A search was made among 13 crystals that contain antimony for a transverse speed of sound of 4.3 km/s, within 0.1 km/s, with each candidate calculated in turn using PBE in VASP 6.6.1.

Values of the mean atomic mass, already known for every candidate, are given in the table below.

| candidate | mean atomic mass (u) |
|---|---|
| Al6Sb5P (Cm) | 66.8 |
| Sr4Sb2O (I4/mmm) | 87.1 |
| TaSbO4 (Cmmm) | 61.1 |
| Zr4Co4Sb3P (P-43m) | 83.1 |
| BaMg2Sb2 (P-3m1) | 85.9 |
| InAlSb2 (R3m) | 96.3 |
| AlBSbP (R3m) | 47.6 |
| NbFeSb (half-Heusler) | 90.2 |
| AlSbO3 (cubic perovskite) | 39.3 |
| CdSb2 (Pna2_1) | 118.6 |
| In5Sb3As2 (I-4m2) | 108.9 |
| Li2TaSbO6 (P4/m) | 41.3 |
| B3SbP2 (Imm2) | 36.0 |

Among crystals that contain antimony, a higher mean atomic mass had been found mostly to go with a lower transverse speed of sound in earlier results. The search made use of this trend.

The first calculation, for InAlSb2, yielded 2.2 km/s.

As the value fell short of the target, the next candidate was Li2TaSbO6, whose mean atomic mass was lower at 41.3 u. The result was 4.1 km/s.

The value lay below the target, so the search moved to a lower mean atomic mass. For B3SbP2, with 36.0 u, the calculation gave 5.4 km/s.

A straight line through the last two results put the target at a mean atomic mass of about 40.5 u. Of the candidates left, AlSbO3 came nearest, at 39.3 u, and it gave 4.3 km/s.

The search concluded with AlSbO3, whose value of 4.3 km/s met the target.